Which of 11 films that contain cadmium has a density of states near the Fermi level of 1.108 states/eV per atom, within 0.020 states/eV per atom? We calculate the density of states near the Fermi level for one candidate at a time. Each run uses PBEsol in the unnamed code. The table below lists the mean nearest-neighbour distance of each candidate from earlier calculations.

```
candidate	crystal structure	film	mean nearest-neighbour distance (Å)
Li4Cd2CuAg(110)	–	9 Å, Cu at the surface	2.631
Mg2CdHg3(001)	–	14 Å, Cd at the surface	2.955
BaMgCdGe2(100)	–	9 Å, Cd at the surface	2.801
Cd2Ag3BiO6(010)	C2/m	15.2 Å	2.089
HfCd(110)	P4/nmm	4.3 Å	2.964
Sc2CdCu3Si3(10-10)	–	11 Å, Cd at the surface	2.520
Li4Cd2AgAu(110)	–	9 Å, Au at the surface	2.717
Cd4TeS3(11-20)	R-3m	5.8 Å	2.687
ThCd3(0001)	–	10 Å, Cd at the surface	3.031
ThCd2(11-20)	P6/mmm	7.5 Å	3.052
Li4Cd2AgHg(110)	–	9 Å, Hg at the surface	2.780
```

Earlier results for films that contain cadmium show a trend. Those with a larger mean nearest-neighbour distance mostly have a higher density of states near the Fermi level. We use this to choose the next candidate. We begin with Li4Cd2CuAg(110), which gives 0.532 states/eV per atom. We are below the target. Next is ThCd2(11-20), with a larger mean nearest-neighbour distance of 3.052 Å. Its result is 1.095 states/eV per atom. This is the crystal we were looking for. The search stops here.